The question was which of these 11 gallium-doped crystals that contain nitrogen reaches a change in volume per atom of 2.3 %, give or take 0.1 %. I worked through them one by one with HSE06 in the unnamed code. Earlier calculations give the distance to the site's neighbours for each candidate, as follows:

| candidate | crystal structure | defect | mean distance to neighbours (Å) |
|---|---|---|---|
| Ti2InN | P6_3/mmc | Ga-doped, cell of 32 atoms | 2.974 |
| Al6C3N2 | R-3m | Ga-doped, cell of 44 atoms | 1.931 |
| Sc3InN | Pm-3m | Ga-doped, cell of 35 atoms | 3.108 |
| Mg2InSbN4 | Pmn2_1 | Ga-doped, cell of 64 atoms | 1.981 |
| ZnCN2 | I-42d | Ga-doped, cell of 48 atoms | 2.105 |
| BN | wurtzite | Ga-doped, cell of 72 atoms | 1.788 |
| Mg3BN3 | P6_3/mmc | Ga-doped, cell of 56 atoms | 1.729 |
| Zn3N2 | Ia-3 | Ga-doped, cell of 40 atoms | 1.997 |
| CN | Pnnm | Ga-doped, cell of 64 atoms | 1.778 |
| Y2C3N6 | C2/m | Ga-doped, cell of 33 atoms | 1.723 |
| MgGeN2 | Pna2_1 | Ga-doped, cell of 32 atoms | 1.933 |

Among gallium-doped crystals that contain nitrogen, a larger distance to the site's neighbours has mostly gone with a smaller change in volume per atom in earlier results. I let that steer which candidate to try.

For Ga-doped MgGeN2, my first calculation, I got 0.9 %. Too low. Next I took Ga-doped Y2C3N6, whose distance to the site's neighbours is smaller (1.723 Å), and got 2.2 %. So this one fits, and I did not need to look further.